The aim is to determine at which biaxial strain in the (0001) plane the minimum direct gap of Ga3AsP2 (P3m1) reaches 2.906 eV, within 0.009 eV. This is addressed with calculations at the PBE0@PBE level in GPAW. The underlying structures are those obtained from an earlier relaxation with PBEsol. Calculations are available only at -2.25, -1.5, -0.75 and 0 %.

A first calculation at 0 % yields 2.818 eV. A value that is too low at the very edge of the range leaves only one direction open. Accordingly, -0.75 % is tried next, with a result of 2.889 eV. The last step moved the value in the right direction but not far enough. The next run is at -1.5 %, further along, and gives 2.936 eV. The target of 2.906 eV lies between the results for -1.5 % and -0.75 %, which are neighbouring settings, but neither result is within the tolerance. The closer of the two is -0.75 %, with 2.889 eV. Linear interpolation between the two results reaches the target at about -1.02 %.